## Locating the share of Ni replaced by Pt that yields a desired transverse speed of sound for NiSi (Pnma)

We determine the share of Ni replaced by Pt at which NiSi (Pnma) attains a transverse speed of sound of 3.65 km/s to within 0.10 km/s, using r2SCAN in the unnamed code. Runs can be carried out only at 0, 25, 50, 75 and 100 %, with no intermediate settings.

We start at 50 % and obtain 2.97 km/s. With the result below the target and only one point available, a run at 100 % tests the direction. It returns 2.49 km/s. That step was in the wrong direction. A run on the opposite side, at 0 %, yields 3.88 km/s. Drawing a straight line through the last two results points to about 17 %. The run at 25 %, closest to this, gives 3.39 km/s. No available setting meets the tolerance. The target 3.65 km/s falls between the results for 0 % and 25 %, of which 0 % comes closest at 3.88 km/s, and a straight line between them reaches the target near 12 %.